The target is a mean nearest-neighbour distance of 2.4103 Å for WMoS4 (R3m), within 0.0003 Å. The setting to vary is the strain along [1-100] under uniaxial stress. Each run uses MACE-MPA-0+D3(BJ) in MACE 0.3.16. Runs are possible only at -1.5, 0, +1.5 and +3 %.

First run: 0 %. Result: 2.4096 Å.

At this point the value is too low. The next setting follows from a known fact: stretching a crystal usually moves its atoms apart. So we take +1.5 %. This gives 2.4103 Å. This is within the tolerance of the target value. We stop here after two runs.